Locating a crystal with a chosen Young's modulus among crystals that contain aluminium

Among 11 crystals that contain aluminium, we look for one with a Young's modulus of 85 GPa, within 10 GPa, calculating the Young's modulus with PET-OMat-S in UPET for one candidate at a time.

For reference, the table below lists the formation energy of each candidate, taken from earlier calculations.

| candidate | formation energy (eV/atom) |
|---|---|
| AlGaIn2Sb4 (Cm) | -0.112 |
| Al4Ni3Cu2Ru (P3m1) | -0.301 |
| ScAl2GaN4 (I-4) | -1.208 |
| Al5Co2Ni3 (Cmmm) | -0.628 |
| AlPd7 (Fm-3m) | -0.321 |
| Al4Sb3As (Pm-3m) | 0.049 |
| AlCo2Ag2As (P3m1) | 0.051 |
| Ti3Ta3Al2C4 (P-3m1) | -0.744 |
| Sc6Al4GaInN12 (P-1) | -1.299 |
| YMnAl (P4/nmm) | -0.214 |
| AlGaInAs3 (Cc) | -0.341 |

Earlier work on crystals that contain aluminium shows that their formation energy and Young's modulus mostly move in opposite directions: a higher formation energy tends to mean a lower Young's modulus. This informs our choice.

Calculating Al4Ni3Cu2Ru first, we find a Young's modulus of 121 GPa.

Since the value is too high, the next candidate should have a higher formation energy. We chose AlGaIn2Sb4, with -0.112 eV/atom, and found 56 GPa.

Drawing a straight line through the last two points, we expect the target at a formation energy of roughly -0.196 eV/atom. YMnAl, at -0.214 eV/atom, is the nearest of those remaining and gives 77 GPa.

This is within the tolerance of the target value, so this crystal is the one we were looking for, found after three runs.